Using PET-OMAD-S in UPET 0.3.1, we looked for the biaxial strain in the (110) plane at which the density of Ti2ZnCuSi4 (P-4m2) comes to 5.127 g/cm³, allowing a deviation of 0.020 g/cm³. Calculations are available only at 0, +1.2, +2.4 and +3.6 %, so the answer is limited to these settings.

Starting at 0 %, we obtain 5.163 g/cm³. Given that stretching a crystal usually lowers its density, a value that is too high points toward +2.4 %, and the run there gave 4.981 g/cm³. With the target between the values at 0 % and +2.4 %, we tried +1.2 %, between the two, which yields 5.071 g/cm³. None of the available settings gives a result within the tolerance of the target. The target, 5.127 g/cm³, sits between the results at the adjacent settings 0 % and +1.2 %. The closer one is 0 %, at 5.163 g/cm³, and linear interpolation places the target at roughly +0.5 %.